The question is which of 12 crystals of two elements has a mean nearest-neighbour distance of 2.577 Å, to within 0.020 Å. The mean nearest-neighbour distance is calculated for one candidate at a time with the unnamed code at the HSE06 level.

Each candidate's mean atomic mass is known from the outset and appears in the table that follows.

```
candidate             mean atomic mass (u)
LaSi2 (I4_1/amd)                        65
In2Cu (I4/mcm)                          98
VW (CsCl type)                         117
NiPt (CsCl type)                       127
Au2Pt (Immm)                           196
AlPd7 (I4/mmm)                          96
Al3Rh (P6_3/mmc)                        46
TiIr3 (Cu3Au type)                     156
In2Pt (antifluorite)                   142
VS (NiAs type)                          42
V3Al (Pm-3n)                            45
Rb2O (antifluorite)                     62
```

Earlier results for crystals of two elements show that those with a higher mean atomic mass mostly have a larger mean nearest-neighbour distance, and this guides the choice of candidate.

1. First in line is V3Al, with a calculated mean nearest-neighbour distance of 2.453 Å.
2. The next candidate, AlPd7, has a higher mean atomic mass, namely 96 u, since the last result was too low. Its value is 2.717 Å.
3. A linear estimate places the target at a mean atomic mass of about 69 u, and the remaining candidate nearest to it is LaSi2, whose mean atomic mass is 65 u. Its result is 2.590 Å.

The result agrees with the target of 2.577 Å to within the tolerance, so this crystal is the one required.